A series of PBEsol calculations in the unnamed code was undertaken to establish the biaxial strain in the (001) plane at which the maximum zone-centre phonon frequency without LO shift of Th2SbN2 (I4/mmm) lies within 3.0 cm⁻¹ of 563.1 cm⁻¹. Only the settings -3, -2, -1 and 0 % are open to calculation in the present work.

The initial run was made at 0 % and produced 553.9 cm⁻¹. The starting setting was the most extreme one available. Its value fell short of the target. Settings on the far side do not exist, so the search moved the other way. With -1 %, the value is 568.6 cm⁻¹. The available settings do not permit a result within the tolerance. The results for -1 % and 0 %, which are adjacent, bracket the target of 563.1 cm⁻¹ without either falling inside the tolerance. The setting -1 % comes nearest, with 568.6 cm⁻¹, and linear interpolation gives an estimate of about -0.6 % for the target.